# Which of the crystals that contain zirconium reaches the wanted density of states near the Fermi level

Which of 14 crystals that contain zirconium has a density of states near the Fermi level of 0.721 states/eV per atom, within 0.050 states/eV per atom? The candidates were calculated one at a time with WC in Elk to answer this. The calculations start from structures that had already been relaxed with PBE.

Known values of the mean atomic mass for all candidates are collected in the following table.

```
candidate  structure  mean atomic mass (u)
ZrNi6Mo         Pmm2                    67
ZrTaSi2         Pmmm                    82
ZrHf3Si4          Pm                    92
ZrTiSi2         Pmmm                    49
ZrHf            R-3m                   135
ZrHf       CsCl type                   135
ZrPd6Mo         Pmm2                   103
ZrRu       CsCl type                    96
ZrTaC2        P4/mmm                    74
ZrHf         WC type                   135
ZrC        rock salt                    52
ZrN        rock salt                    53
ZrCd          P4/nmm                   102
Cs2BaZrS4      P-3m1                    78
```

The choice of candidates was guided by a trend seen earlier for crystals that contain zirconium: where the mean atomic mass is higher, the density of states near the Fermi level is mostly higher as well. The first candidate is ZrRu, whose density of states near the Fermi level comes out as 0.316 states/eV per atom. To raise the value, the search moves to a higher mean atomic mass and takes ZrHf (R-3m) (135 u), which gives 1.539 states/eV per atom. From a straight line through the last two results, the target should lie at a mean atomic mass of about 109 u. Among the remaining crystals, ZrPd6Mo, at 103 u, is closest and gives 0.696 states/eV per atom. This crystal meets the target within the tolerance and ends the search.